The aim was to find the biaxial strain in the (001) plane at which the density of CdTe (zinc blende) reached 5.74 g/cm³, within 0.01 g/cm³. Calculations with PET-OMAD-S in UPET were used to answer this. The workflow allowed runs at -2.4, -1.2, 0, +1.2 and +2.4 % and at no other settings.

The first run, at 0 %, gave 5.82 g/cm³.

The run left the value too high. As stretching a crystal usually lowers its density, the setting was moved to +2.4 %, and the result was 5.74 g/cm³. With the result within the tolerance around the target of 5.74 g/cm³, the search was complete after two runs.